Finding the pressure that gives ZnCdO2 (P4/mmm) a target volume per atom

We look for the pressure that brings the volume per atom of ZnCdO2 (P4/mmm) to 11.186 Å³, allowing a deviation of 0.040 Å³. Each run uses PBEsol in VASP. Calculations can only be carried out at the following settings: 0, 3, 6 and 12 GPa.

The search begins with a run at 0 GPa, which gives 11.605 Å³. It is known that pressure lowers the volume per atom. Since the value so far is too high, this points the search toward 6 GPa, and that setting gives 11.213 Å³. This is within the tolerance of the target, so the search ends here.